## Screening crystals of space group R-3m by minimum direct gap

Task: which of 11 crystals of space group R-3m has a minimum direct gap of 2.425 eV, within 0.100 eV? We calculate the minimum direct gap with HSE06@PBE in GPAW 26.7.0, one candidate at a time. Structure relaxation was a separate step. It used another method, PBEsol.

The mean atomic mass of each candidate is already known. It is listed below.

| candidate | mean atomic mass (u) |
|---|---|
| K4BeAs2 | 45.04 |
| MgO2 | 18.77 |
| SiGe5N8 | 35.95 |
| SrZr2Nb2Pb2O12 | 55.91 |
| Mg2PI | 51.62 |
| Ba2PI | 108.13 |
| Sr2PI | 83.28 |
| K2CdSe2O6 | 40.41 |
| Mg2AlGa3O8 | 29.48 |
| Ca2PI | 59.51 |
| HgPbO2 | 109.95 |

This rule holds for crystals of space group R-3m in earlier results: if the mean atomic mass is higher, the minimum direct gap is mostly smaller. It guides the search.

For Ba2PI, the first candidate, the minimum direct gap is 1.892 eV.

The result is too low, so we go to a lower mean atomic mass. The next candidate is Sr2PI (mean atomic mass 83.28 u). We get 2.415 eV.

This matches the target of 2.425 eV. The search ends here.